At which pressure does the density of YScAl2O6 (P-3m1) reach 4.47 g/cm³, within 0.01 g/cm³? Calculations with LDA in CP2K answer the question. Calculations are available only at 0, 2.5, 5 and 10 GPa.

The calculation at 0 GPa, the first in the series, gives 4.41 g/cm³. The value found up to this point is too low. Pressure raises the density, so the search moves to 5 GPa, where the result is 4.52 g/cm³. A straight line through the last two runs reaches the target at about 2.7 GPa. The nearest available setting is 2.5 GPa, which gives 4.47 g/cm³. That is close enough to the target of 4.47 g/cm³, and the search stops here.